InBi (zinc blende): finding the biaxial strain in the (110) plane that gives the wanted volume per atom

At what biaxial strain in the (110) plane does the volume per atom of InBi (zinc blende) reach 39.678 Å³, within 0.060 Å³? We answer this with PET-OMat-S calculations in UPET. Only a fixed set of settings can be run: -2.4, -1.6, -0.8 and 0 %.

Our first setting is 0 %. It gives 40.408 Å³. The last value was too high. Since stretching a crystal usually gives it more volume, the right move is toward -1.6 %. The result there is 39.683 Å³. At -1.6 %, the value is 39.683 Å³. That meets the target of 39.678 Å³. It took two runs.